Screening crystals that contain iodine for a given mean nearest-neighbour distance

This section looks for a crystal among 8 crystals that contain iodine whose mean nearest-neighbour distance is 3.05 Å, give or take 0.02 Å. Candidates are calculated one by one with PBE+D3(BJ) in the unnamed code.

Each candidate's mean atomic mass is known in advance, as the following table shows.

| candidate | mean atomic mass (u) |
|---|---|
| AgSbI4 (P3m1) | 123 |
| WPI (P6_3mc) | 114 |
| AgBiPI (R3m) | 119 |
| CdPbI4 (P3m1) | 138 |
| CrI3 (P3_112) | 108 |
| BiSbS2I2 (Pmn2_1) | 108 |
| SbI3Cl8 (P-1) | 66 |
| SnTeICl (Cm) | 102 |

Earlier work on crystals that contain iodine suggests a helpful rule for them: where the mean atomic mass is higher, the mean nearest-neighbour distance is mostly larger as well. This guides the choice. Starting with SbI3Cl8, the calculation gives 2.45 Å. Since the result is below the target, the next candidate should have a higher mean atomic mass. We pick AgSbI4 (123 u), which gives 3.05 Å. This is the crystal we were looking for, so the search stops here.